# The strain along [100] under uniaxial stress at which Ca2SiO4 (P2_1/c) reaches a target mean nearest-neighbour distance

This section records a search for the strain along [100] under uniaxial stress that brings the mean nearest-neighbour distance of Ca2SiO4 (P2_1/c) to 1.8274 Å, with a tolerance of 0.0007 Å. All runs use PBEsol in VASP 6.6.1. Calculations are available only at the following settings: -4.5, -3, -1.5 and 0 %.

A first calculation at 0 % gives 1.8294 Å. It is known that stretching a crystal usually moves its atoms apart. With the current value too high, the next run therefore uses −1.5 % and returns 1.8257 Å. Neither −1.5 % nor 0 %, which are neighbouring settings, gives a result within the tolerance, although the target of 1.8274 Å lies between their values. The better of the pair is −1.5 %, giving 1.8257 Å. Interpolating linearly, the target would be met at about −0.8 %.